# Screening of crystals that contain silicon by density

The aim is to find, among 10 crystals that contain silicon, one with a density of 3.29 g/cm³ within 0.20 g/cm³. Candidates are calculated one after the other with OFR2 in VASP 6.6.1. Each candidate's mean atomic mass is known beforehand and is given here.

\begin{tabular}{lr}
\hline
candidate & mean atomic mass (u) \\
\hline
NiPtSiGe (Pmn2\_1) & 88.6 \\
Zr3Ti3SiGe2 (P-62m) & 65.6 \\
PtSi2 (fluorite) & 83.8 \\
SiGe (zinc blende) & 50.4 \\
NiSi (Pnma) & 43.4 \\
Be2SiGeAs4 (I-4) & 52.3 \\
Sc2Si (P-62m) & 39.3 \\
Cu2HgSiS4 (I-42m) & 60.5 \\
NiPtSi2 (Pmn2\_1) & 77.5 \\
SiSn (Pmma) & 73.4 \\
\hline
\end{tabular}

For crystals that contain silicon, earlier results indicate that the density is mostly higher where the mean atomic mass is higher. The choice of candidates follows this. The first candidate is PtSi2, with a density of 8.73 g/cm³. This is too high, so a crystal with a lower mean atomic mass is next: NiSi, with a mean atomic mass of 43.4 u. It gives 6.07 g/cm³. Above the target, the search moves to a lower mean atomic mass and takes Sc2Si (39.3 u). This gives 3.28 g/cm³. This crystal satisfies the tolerance and is the one looked for, and the search concludes after three runs.